We search 11 films that contain selenium for an ionisation energy of 5.602 eV, within 0.060 eV. Each candidate needs its own calculation. These use PBE in Quantum ESPRESSO. The mean nearest-neighbour distance of each candidate was calculated earlier. The next table gives these values.

| candidate | crystal structure | film | mean nearest-neighbour distance (Å) |
|---|---|---|---|
| AlInCu2Se4(11-20) | P-3m1 | 9.9 Å | 2.41 |
| Si2SeO3(001) | – | 7 Å, Se at the surface | 1.70 |
| Zn2Cd3Se3S2(010) | Cm | 8.3 Å | 2.43 |
| ZnCd2SeS2(11-20) | P3m1 | 4.1 Å | 2.40 |
| BaSeO4(100) | Pnma | 4.6 Å | 1.85 |
| HfSiSe(100) | P4/nmm | 3.6 Å | 2.52 |
| Sc2Te2Se(11-20) | P-6m2 | 4.4 Å | 2.70 |
| Cd2HgTe2Se(100) | I-4m2 | 4.6 Å | 2.71 |
| SnPb4SeS4(100) | I4mm | 6.4 Å | 2.67 |
| AlInSe3(10-10) | R32 | 3.9 Å | 2.51 |
| Cd5Te3Se2(010) | Cm | 6.9 Å | 2.70 |

The choice is guided by earlier results for films that contain selenium. In those, the mean nearest-neighbour distance and the ionisation energy mostly move in opposite directions. A larger mean nearest-neighbour distance therefore points to a lower ionisation energy.

The first calculation is for AlInSe3(10-10). It gives 5.857 eV.

Too high. We move to a larger mean nearest-neighbour distance and choose SnPb4SeS4(100) (2.67 Å). The result is 4.445 eV.

Draw a straight line through the last two points. It meets the target at a mean nearest-neighbour distance of about 2.54 Å. We take HfSiSe(100), with 2.52 Å, which gives 4.825 eV.

Look at the range of mean nearest-neighbour distance that the search points to. It runs from 2.51 Å to 2.52 Å. This range follows from the results so far and from the rule that guided the search. None of the remaining candidates lies in it. Of all crystals tried in the three runs, AlInSe3(10-10) came nearest, at 5.857 eV. So the search ends without finding the wanted crystal.